Screening crystals with the rock-salt structure for a target density of states near the Fermi level

Among 11 crystals with the rock-salt structure, we look for a density of states near the Fermi level of 0.490 states/eV per atom. Anything within 0.010 states/eV per atom will do. The density of states near the Fermi level comes from rev-vdW-DF2 calculations in Quantum ESPRESSO 7.5, done for one candidate after another.

The table below lists the mean nearest-neighbour distance for each candidate. These values come from earlier calculations.

```
candidate  mean nearest-neighbour distance (Å)
GaSb                                      2.88
InTe                                      3.12
GaSe                                      2.75
HgI                                       3.23
TaC                                       2.23
HgS                                       2.76
HBr                                       2.43
ZrN                                       2.29
BiTe                                      3.23
HS                                        2.13
TiN                                       2.12
```

In earlier results for crystals with the rock-salt structure, mean nearest-neighbour distance and density of states near the Fermi level mostly rise together. So we pick candidates by their mean nearest-neighbour distance.

We begin with ZrN. Its calculated density of states near the Fermi level is 0.335 states/eV per atom.

Since the value is too low, a crystal with a larger mean nearest-neighbour distance is chosen next. This is HgS, with 2.76 Å, and it gives 0.487 states/eV per atom.

This is close enough. HgS, with 0.487 states/eV per atom, meets the target. We needed two runs.